Here 13 crystals that contain sulfur are searched for a volume per atom of 24.133 Å³, within 0.400 Å³, with one candidate at a time calculated by PET-OMAD-S in UPET 0.3.1.

Already known for each candidate is the mean atomic mass, given in the following table.

```
candidate          mean atomic mass (u)
Sc4Se3S (Pm-3m)                   56.10
Na2Cd3SeS3 (R3m)                  62.04
Y3CuTeSeS3 (P-6)                  70.33
Hg5Te3S2 (I4/mmm)                144.99
BeCdSeS (P3m1)                    58.11
Mg8SeS7 (P3m1)                    31.11
GeSnSeS (Cm)                      75.59
Hf3AsPS3 (P-6)                    92.19
Sc4SeS3 (Pm-3m)                   44.37
ZnCd2SeS2 (P3m1)                  72.22
Al2Ga2Se5S (Cm)                   62.03
Cd3TeSeS (P3m1)                   95.98
NbPS (Immm)                       51.98
```

Earlier results for crystals that contain sulfur show that those with a higher mean atomic mass mostly have a larger volume per atom, which guides the choice among these candidates. The first candidate is Sc4SeS3, and its volume per atom comes out as 17.703 Å³. The value falls short, so the choice falls on a higher mean atomic mass: ZnCd2SeS2 (72.22 u) yields 23.883 Å³. Since this is within the tolerance of the target value, this crystal is the one that was looked for, found after two runs.